Which of the 10 crystals that contain nitrogen reaches an estimated Vickers hardness of 15.9 GPa, within 0.3 GPa? We answer this by calculating candidates one at a time with PET-MAD-S 1.6 in UPET. Below are the values of bulk modulus for all candidates, as obtained in earlier calculations.

```
candidate,structure,bulk modulus (GPa)
Ge2SnN4,R3m,211.6
AlGaBN3,P3m1,230.4
Al2Ga3InN6,Pm,188.2
Al2PN,Cm,134.9
In4PN3,P-43m,111.7
B8PN7,Cm,327.3
Ge3Sn3N8,Imm2,201.4
GaAlN2,P3m1,194.9
AlGa3In4N8,P-4,164.1
InB3N4,P-43m,287.9
```

For crystals that contain nitrogen, previous results suggest that the bulk modulus and the estimated Vickers hardness tend to rise together: a higher bulk modulus mostly means a higher estimated Vickers hardness. The search makes use of this.

1. A first run for Ge3Sn3N8 yields 18.2 GPa.
2. Too high. We therefore moved to a lower bulk modulus and took Al2Ga3InN6, with 188.2 GPa. It yields 15.9 GPa.

That matches the target of 15.9 GPa within the tolerance, and the search ends after two runs.